Choosing the thickness of a film with (001) faces that gives MgTa2O6 (P4_2/mnm) a wanted mean nearest-neighbour distance

The task is to find the thickness of a film with (001) faces that gives MgTa2O6 (P4_2/mnm) a mean nearest-neighbour distance of 1.939 Å. The result may differ from the target by 0.003 Å. Each run uses PBEsol in GPAW. The only settings that can be computed are 4.6, 9.2, 13.8 and 18.4 Å.

We begin with a run at 4.6 Å. This gives 1.870 Å. The first run was made at a setting at one end of the range, and its value was too low, so only settings on one side remain. The next run therefore uses 9.2 Å, which gives 1.888 Å. The value moved toward the target without reaching it. The search continues in the same direction at 13.8 Å. It yields 1.928 Å. The direction was right, but the step was too short. We go further, to 18.4 Å. This gives 1.940 Å. The result falls inside the tolerance. The search is complete.

The table below gives each run in turn. The sequence matches the order of the work.

| thickness (Å) | mean nearest-neighbour distance (Å) |
|---|---|
| 4.6 | 1.870 |
| 9.2 | 1.888 |
| 13.8 | 1.928 |
| 18.4 | 1.940 |